Which of 14 crystals that contain magnesium has a band gap of 2.1 eV, within 0.2 eV? The band gap is calculated with r2SCAN in the unnamed plane-wave code, one candidate at a time.

The volume per atom of each candidate is known from earlier calculations:

| candidate | structure | volume per atom (Å³) |
|---|---|---|
| MgO | P6_3/mmc | 10.99 |
| BaMgPF | P4/nmm | 22.20 |
| MgO | C2/m | 9.29 |
| BaMgSbF | P4/nmm | 26.09 |
| Mg3MoN4 | Pmn2_1 | 12.80 |
| Mg2Si | antifluorite | 21.22 |
| KLaMgWO6 | F-43m | 12.30 |
| Mg2C | antifluorite | 13.28 |
| MgO | Cm | 11.00 |
| MgZnTe2 | P-4m2 | 31.15 |
| NaMgF3 | cubic perovskite | 11.75 |
| EuMg2Sb2 | P-3m1 | 29.49 |
| MgTe | NiAs type | 26.39 |
| MgO | rock salt | 9.29 |

For crystals that contain magnesium, earlier results link a larger volume per atom mostly to a smaller band gap. The search uses this to choose candidates.

The first candidate is BaMgSbF, with a band gap of 1.6 eV. Too low. Next is BaMgPF, whose volume per atom is smaller at 22.20 Å³, giving 2.1 eV. The value falls inside the tolerance, so the search stops with this crystal.